The task was to determine at which number of layers WS2 (P6_3/mmc) has an ionisation energy of 5.372 eV to within 0.030 eV. I answered it with rev-vdW-DF2 runs in VASP. My runs are restricted to a fixed set of settings, namely 1, 2, 3 and 5 layers.

The first run, at 3 layers, gave 5.424 eV. With the value too high and only one run done, I chose 5 layers as a probe. It gave 5.359 eV. The result lies within the tolerance of the target, so no further runs are needed.